Search for a specified lattice parameter a among crystals of space group P312 that contain oxygen

Among 11 crystals of space group P312 that contain oxygen, a crystal with a lattice parameter a of 5.61 Å within 0.02 Å is sought. The lattice parameter a is obtained for one candidate after another from PBEsol calculations in VASP.

The mean atomic masses of the candidates are known beforehand and are tabulated below.

<table>
<tr><th>candidate</th><th>mean atomic mass (u)</th></tr>
<tr><td>InAg5BiO6</td><td>74</td></tr>
<tr><td>Zr6CO</td><td>72</td></tr>
<tr><td>InAg5PO6</td><td>60</td></tr>
<tr><td>SrMnWO6</td><td>47</td></tr>
<tr><td>SnSiO4</td><td>35</td></tr>
<tr><td>CaZrMoO6</td><td>36</td></tr>
<tr><td>InAg5SbO6</td><td>67</td></tr>
<tr><td>KMgNiIO6</td><td>34</td></tr>
<tr><td>Zr4Al2CO</td><td>56</td></tr>
<tr><td>BaWMoO6</td><td>57</td></tr>
<tr><td>InAg5AsO6</td><td>63</td></tr>
</table>

Among crystals of space group P312 that contain oxygen, a higher mean atomic mass has in earlier results mostly gone with a larger lattice parameter a. The choice of candidates is guided accordingly.

Starting with InAg5PO6, the calculation yields a lattice parameter a of 5.45 Å. With the result too low, a candidate with a higher mean atomic mass is selected, namely Zr6CO at 72 u. It yields 5.63 Å. This is the crystal that was sought, and the search ends.